Given 10 crystals that contain tin, we look for one whose maximum zone-centre phonon frequency without LO shift equals 197.77 cm⁻¹ within 30.00 cm⁻¹, calculating candidates one by one with PBEsol in the unnamed plane-wave code. Values of volume per atom for the candidates, known from earlier calculations, are given in the table.

\begin{tabular}{lr}
\hline
candidate & volume per atom (Å³) \\
\hline
SnH (P4\_2/mmc) & 15.79 \\
TiMo2SnS8 (C2/m) & 19.54 \\
SnSeO4 (Pnma) & 15.48 \\
Nb2SnC (P6\_3/mmc) & 15.55 \\
Be4SnSe4S (Imm2) & 19.14 \\
AgPdSn2 (P-3m1) & 21.00 \\
Sn2Sb2O7 (Fd-3m) & 13.22 \\
SnAs (rock salt) & 23.30 \\
NiCu2Sn (Amm2) & 13.27 \\
Ge3Sn (P3m1) & 25.68 \\
\hline
\end{tabular}

Among crystals that contain tin, a larger volume per atom mostly goes with a lower maximum zone-centre phonon frequency without LO shift, according to earlier results. The search uses this rule.

We begin with TiMo2SnS8 and obtain 384.11 cm⁻¹. The result exceeds the target. We therefore choose AgPdSn2, whose volume per atom is larger (21.00 Å³), and obtain 192.67 cm⁻¹. This is the required crystal. The search took two runs.